Calculations with r2SCAN in the unnamed code are used to locate the biaxial strain in the (0001) plane at which WN (P6_3/mmc) has a mean nearest-neighbour distance of 2.1644 Å, within 0.0010 Å. Calculations are available only at -4.5, -3, -1.5 and 0 %.

The search starts at −4.5 %, where the result is 2.1364 Å. So far the value is too low. It is known that stretching a crystal usually moves its atoms apart. The next run accordingly used −3 % and obtained 2.1443 Å. From a linear estimate through the last two points, the target lies at about +0.8 %. The next run therefore uses 0 % and gives 2.1643 Å. The search ends at 0 % with a value of 2.1643 Å, which lies within the tolerance.

Every run mentioned above appears in the following table, ordered as the runs were carried out.

| strain (%) | mean nearest-neighbour distance (Å) |
|---|---|
| −4.5 | 2.1364 |
| −3 | 2.1443 |
| 0 | 2.1643 |